The goal is a band gap of 0.51 eV, within 0.10 eV. The candidates are 13 crystals of space group P-31m. We compute them one by one using PBEsol in Quantum ESPRESSO 7.5. First, the known values. Earlier calculations give each candidate's mean nearest-neighbour distance, as listed here.

```
candidate   mean nearest-neighbour distance (Å)
MnAs2O6                                  1.8994
La10Sn6ICl                               3.2210
BaCaSb4O12                               2.0685
SnSb2O6                                  2.0692
CrIn2O6                                  1.9083
Nb2C                                     2.1703
CrSb2O6                                  2.0503
GeSb2O6                                  2.0516
W2C                                      2.0923
CaTa2O6                                  2.0324
PbSb2O6                                  2.0733
Ta2C                                     2.1666
AuPdSn2                                  2.7685
```

We can lean on earlier results for crystals of space group P-31m. In those, the band gap is mostly smaller where the mean nearest-neighbour distance is larger. So we pick candidates with that in mind.

1. The search begins with W2C. Its band gap is 0.00 eV.
2. That is too low. So we want a crystal whose mean nearest-neighbour distance is smaller. We take CrIn2O6, with a mean nearest-neighbour distance of 1.9083 Å. It gives 0.49 eV.

This meets 0.51 eV within the tolerance. So the search has found its crystal.